## Selecting from films with (110) faces by electron affinity

Sought here is a crystal among 12 films with (110) faces with an electron affinity of 4.053 eV, within 0.200 eV. Values come from PBE+D3(BJ) in CP2K 2026.2, one candidate at a time.

From earlier calculations, each candidate has a known band gap:

\begin{tabular}{lrrr}
\hline
candidate & crystal structure & film & band gap (eV) \\
\hline
SiO2(110) & rutile & 5.9 Å & 4.0 \\
SiC(110) & zinc blende & 9.3 Å, H-capped & 2.2 \\
AlAs(110) & zinc blende & 8.1 Å & 1.2 \\
InP(110) & zinc blende & 6.3 Å & 0.7 \\
Hg2TeSe(110) & Pmc2\_1 & 7.8 Å & 0.7 \\
KF(110) & rock salt & 9.4 Å & 4.6 \\
CaHF(110) & half-Heusler & 9.5 Å & 4.2 \\
In2Si2O7(110) & C2/m & 10.3 Å & 2.1 \\
ZnCdTeS(110) & – & 9 Å, S at the surface & 1.1 \\
LiGaO2(110) & P4/mmm & 8.5 Å & 0.7 \\
LiCl(110) & rock salt & 5.4 Å & 4.5 \\
CuI(110) & zinc blende & 8.4 Å & 1.7 \\
\hline
\end{tabular}

For films with (110) faces, a larger band gap has mostly gone with a smaller electron affinity in earlier results. The choice is guided by that.

With LiGaO2(110) as the starting point, the result is 5.034 eV. Above target, so the search moves to a larger band gap: CuI(110) at 1.7 eV gives 2.955 eV. Linear estimate: a band gap near 1.2 eV. The closest remaining candidate is AlAs(110) at 1.2 eV, which yields 4.059 eV. That matches the target of 4.053 eV, so this is the crystal the search was looking for. Total: three runs.